At which pressure does the volume per atom of HfNb4N5 (I4/mmm) reach 10.96 Å³, within 0.02 Å³? Calculations with PBE in VASP are used to find out. The accessible settings are limited to 0, 3, 6 and 12 GPa.

A first calculation at 0 GPa yields 11.03 Å³. The current result is too high, and pressure lowers the volume per atom. This points to 6 GPa as the next setting. The run there gives 10.81 Å³.

By a linear estimate from the two most recent runs, the target lies at about 1.9 GPa. At 3 GPa, the nearest available setting, the result is 10.91 Å³. The search ends without a match. Settings 0 GPa and 3 GPa are neighbours, and their results bracket the target of 10.96 Å³. Neither is within the tolerance. The nearest result is 10.91 Å³, from 3 GPa. Linear interpolation places the target at about 1.7 GPa.